Searching crystals that contain gallium for a wanted formation energy

Here we have 9 crystals that contain gallium, and we want the one whose formation energy is -0.451 eV/atom, give or take 0.040 eV/atom. The formation energy of each candidate gets calculated with SCAN in VASP 6.6.1, one after the other. The table below lists the mean nearest-neighbour distance of each candidate, known from earlier calculations.

\begin{tabular}{lrr}
\hline
candidate & structure & mean nearest-neighbour distance (Å) \\
\hline
AlGa2SbAs2 & P3m1 & 2.485 \\
Ga3InP4 & P-43m & 2.391 \\
ScGaN2 & P-4m2 & 2.010 \\
GaB2PN2 & P3m1 & 1.649 \\
Ga2InSbAs2 & P3m1 & 2.544 \\
NaGa2AgTe4 & I-4 & 2.695 \\
LuGaO3 & R3m & 2.064 \\
GaInAs2 & Aem2 & 2.497 \\
Al2Ga & CdI2 type & 2.842 \\
\hline
\end{tabular}

Because earlier results for crystals that contain gallium show a larger mean nearest-neighbour distance mostly paired with a higher formation energy, the mean nearest-neighbour distance guides which candidate to try.

1. First up is Al2Ga, at 0.019 eV/atom.
2. The result exceeds the target, and the search turns to a smaller mean nearest-neighbour distance. The choice is NaGa2AgTe4, at 2.695 Å, which yields -0.436 eV/atom.

So the search is over, since this crystal is the one being looked for.